# Which share of In replaced by Ga yields the wanted Debye temperature in InAs (zinc blende)

The goal is the share of In replaced by Ga at which InAs (zinc blende) has a Debye temperature of 333.2 K, to within 5.0 K. Each run uses PBEsol in VASP. The choice of setting is limited to 0, 25, 50, 75 and 100 %.

At 25 %, the result is 252.1 K. The value is too low. One run cannot tell the direction. We try 50 % next and get 272.2 K. The direction was right, the step too small. Next is 75 %, which gives 296.9 K. The last step went the right way, but not far enough. We go further, to 100 %, and get 332.5 K. Close enough to the target of 333.2 K. The search ends after four runs.